### Determination of the share of O replaced by P at which SrFeO2 (P4/mmm) attains a specified distance to the site's neighbours

The share of O replaced by P at which the distance to the site's neighbours of SrFeO2 (P4/mmm) reaches 2.138 Å, within 0.005 Å, is sought. It is determined by calculations with PBE in VASP. The available settings are restricted to 0, 6.25, 12.5 and 25 %.

The first run, at 12.5 %, gives 2.154 Å. The value is above the target, and the direction of change is not yet known, so 6.25 % is tried next. It gives 2.128 Å. No available setting gives a result within the tolerance. The target of 2.138 Å lies between the results for 6.25 % and 12.5 %, which are neighbouring settings, but neither result is close enough. The closest is obtained at 6.25 %, with 2.128 Å. A straight line between the two results reaches the target at about 8.7 %.